The question was at which share of Zn replaced by Mg the effective electron mass of Zn5HgSe2S4 (Cm) would be 0.261 mₑ, with a tolerance of 0.005 mₑ. It was answered by runs with r2SCAN+D4 in the unnamed plane-wave code. The geometries used here came from an earlier relaxation with r2SCAN. Calculations could be carried out only at 20, 60, 80 and 100 %.

At 20 %, the starting point, the result was 0.173 mₑ.

At the outermost setting, the first run had returned a value below the target. The search continued on the one remaining side with 80 %, which gave 0.244 mₑ.

The straight line through the two most recent results crossed the target near 94 %. At 100 %, the nearest available setting, the result was 0.263 mₑ.

The result lay within the tolerance around the target of 0.261 mₑ, so no further run was made.